### Screening crystals of space group P-4m2 for a target isotopically pure lattice thermal conductivity at 300 K

Which of 13 crystals of space group P-4m2 has an isotopically pure lattice thermal conductivity at 300 K of 37.0 W/(m K), within 3.0 W/(m K)? The candidates were calculated one at a time with PBEsol in Quantum ESPRESSO to answer this. For each candidate, the Debye temperature is already known from previous calculations and is shown below.

```
candidate	elastic Debye temperature (K)
Be2SeS	549
ScInN2	395
ZnCdSe2	220
HfSnC2	320
AlInP2	375
CdZnS2	274
AlBAs2	477
Cd2TeS	180
InBN2	651
Mg2TeS	235
ScGaN2	477
Zn2TeS	270
YScN2	386
```

Among crystals of space group P-4m2, a higher Debye temperature has mostly gone along with a higher isotopically pure lattice thermal conductivity at 300 K in earlier results, which served as a guide in this search. The first candidate is Zn2TeS, whose isotopically pure lattice thermal conductivity at 300 K comes out as 12.8 W/(m K). Since the result lies below the target, the next candidate has a higher Debye temperature. It is AlInP2, at 375 K, and it gives 35.1 W/(m K). This crystal meets the target within the tolerance and ends the search.